### Finding the biaxial strain in the (001) plane at which GaAlN2 (P-4m2) reaches a target mean nearest-neighbour distance

To answer at which biaxial strain in the (001) plane the mean nearest-neighbour distance of GaAlN2 (P-4m2) reaches 1.8999 Å within 0.0007 Å, runs with LDA in VASP are carried out. Within this work, runs are possible at 0, +0.8, +1.6 and +2.4 % and at no other settings.

A first run is made at 0 % and gives 1.8953 Å.
It is known that stretching a crystal usually moves its atoms apart. With the present value too low, the next run therefore uses +0.8 %, which yields 1.8998 Å.
Here the tolerance is met, and the search stops after two runs in total.